Using PBEsol+D3 in SIESTA, we look for the biaxial strain in the (0001) plane that brings the mean nearest-neighbour distance of AlGaO3 (R-3) to 1.8656 Å, within 0.0020 Å. Runs are available at -1.6, -0.8, 0, +0.8 and +1.6 % and at no other setting, so the answer must be one of these.

Our first setting is 0 %. It gives 1.8823 Å. So far the result is too high. We know that stretching a crystal usually moves its atoms apart. This points us to -0.8 %, and the run there gives 1.8735 Å. The last two runs, joined by a straight line, put the target at about -1.52 %. We take -1.6 % as the nearest setting and find 1.8649 Å. This is within the tolerance, so the search stops here.